The share of Ba replaced by Sr at which BaAg2As2 (I4/mmm) attains a given lattice parameter c

To determine the share of Ba replaced by Sr at which BaAg2As2 (I4/mmm) attains a lattice parameter c of 11.2147 Å, within 0.0100 Å, a series of PET-OMAD-S calculations was carried out in UPET. Only the settings 0, 50, 75 and 100 % can be examined, as the runs are restricted to these values.

At 75 %, the initial run yields 11.4112 Å.

To learn how the value responds, a second run at 0 % follows the first, too high, result. It gives 11.2129 Å.

This is close enough to the target of 11.2147 Å, and the search ended after two runs.

The runs suggest, on interpolation, that exactly 11.2147 Å is reached at about 0.7 %.